We have 8 crystals that contain hafnium and want one with a minimum direct gap of 1.3 eV, give or take 0.1 eV. The minimum direct gap is calculated with vdW-DF-cx, using SIESTA, for one crystal at a time. Earlier calculations provide the volume per atom for all candidates, listed here.

```
candidate	volume per atom (Å³)
Rb2Hf2Au2PN3 (Fmm2)	24.781
HfSnPb2O6 (C2/m)	13.912
Ba2HfTiO6 (P4/mmm)	13.578
SrHfO3 (cubic perovskite)	13.966
HfNiSi (half-Heusler)	15.856
HfPbO3 (P4mm)	14.195
HfTiO4 (I-4m2)	12.700
HfSnPb2O6 (Pmm2)	14.185
```

Earlier results for crystals that contain hafnium suggest a trend: a larger volume per atom usually comes with a smaller minimum direct gap. The choice of candidates follows this trend. We begin with Rb2Hf2Au2PN3, which gives 0.9 eV. Since we are below the target, we move to a smaller volume per atom. The candidate is HfPbO3 (14.195 Å³), and it gives 2.5 eV. To bring the result down, we pick a crystal with a larger volume per atom, namely HfNiSi at 15.856 Å³. The calculation gives 1.1 eV. After three runs, the search ends without a match. The results so far, together with the rule that guided the search, place the wanted crystal at a volume per atom between 14.195 Å³ and 15.856 Å³, but none of the untried candidates falls in that range. The closest result was that of HfNiSi, at 1.1 eV.